The aim is to set the pressure so that CO2 (P4_2/mnm) reaches a band gap of 11.77 eV, to within 0.02 eV. Calculations with DD-r2SCANH in VASP are used for this. The calculations used structures already relaxed with a different method, HSE06+D3. Runs are only possible at 0, 0.5, 1, 1.5 and 2 GPa.

We start at 0 GPa. The result is 11.95 eV. Starting at an extreme setting gave a value that was too high. Only one direction is now open. The next run uses 1 GPa and returns 11.76 eV. This is within the tolerance, so the search ends. Between the runs, interpolation gives about 0.947 GPa for exactly 11.77 eV.